### Screening net spin moments per atom of films that contain iron

Which of 13 films that contain iron has a net spin moment per atom of 1.71 μB, within 0.06 μB? Candidates are calculated one at a time with PBE in CP2K. The geometries used here come from an earlier relaxation with PBEsol.

Known densities of states near the Fermi level of the candidates, taken from earlier calculations:

| candidate | crystal structure | film | DOS within 0.2 eV of the Fermi level (states/eV per atom) |
|---|---|---|---|
| Fe2Ni3PdB3(010) | – | 8 Å, Pd at the surface | 0.650 |
| Fe3NiB4(001) | – | 8 Å, Ni at the surface | 0.576 |
| Fe3Pt(111) | Cu3Au type | 6.4 Å | 1.186 |
| FeMo(010) | Cmme | 8.3 Å | 0.847 |
| FeCo2Si(110) | Heusler | 3.9 Å | 0.785 |
| Fe3Ni2Pt3(111) | – | 8 Å, Pt at the surface | 0.774 |
| Fe2PdPt(100) | I4/mmm | 5.7 Å | 0.872 |
| Al2Fe3Co5(110) | – | 10 Å, Al at the surface | 0.494 |
| LiFe6Ge4(0001) | R-3m | 6.4 Å | 0.732 |
| MnFeCo(010) | – | 8 Å, Mn at the surface | 1.112 |
| Al2Fe3Ni5(101) | – | 10 Å, Al at the surface | 0.640 |
| FeNi3Pt(100) | – | 7 Å, Pt at the surface | 1.062 |
| Fe2NiPt(110) | Pmmm | 4.2 Å | 1.060 |

Among films that contain iron, a higher density of states near the Fermi level has mostly gone with a larger net spin moment per atom in earlier results, so the choice is made with that in mind.

A first calculation on Al2Fe3Co5(110) returns 1.48 μB. Too low. Next is Fe3NiB4(001), which has a higher density of states near the Fermi level (0.576 states/eV per atom), giving 0.68 μB. Fe3NiB4(001) moves the value away from the target, contrary to the rule of thumb. The density of states near the Fermi level alone does not decide the outcome, so the search continues. With the value too low, Fe2PdPt(100) comes next for its higher density of states near the Fermi level of 0.872 states/eV per atom, and it gives 1.75 μB. This is the crystal we were looking for, so the search stops here.